Our aim was to tune the biaxial strain in the (0001) plane until the volume per atom of Al2SbP (R3m) came within 0.1 Å³ of 25.1 Å³. All runs were done in VASP 6.6.1 with PBEsol. The runs were limited to -1.2, 0, +1.2 and +2.4 %, so no other settings were available to us.

At 0 %, the result is 24.6 Å³. So far the value is too low. We know that stretching a crystal usually gives it more volume, so the next step was +2.4 %, which gave 25.5 Å³. Following a straight line through the two latest points, the target should be at roughly +1.3 %. At +1.2 %, the closest setting available, we get 25.1 Å³. The result at +1.2 %, 25.1 Å³, is within the tolerance, so +1.2 % is our answer. The search took three runs.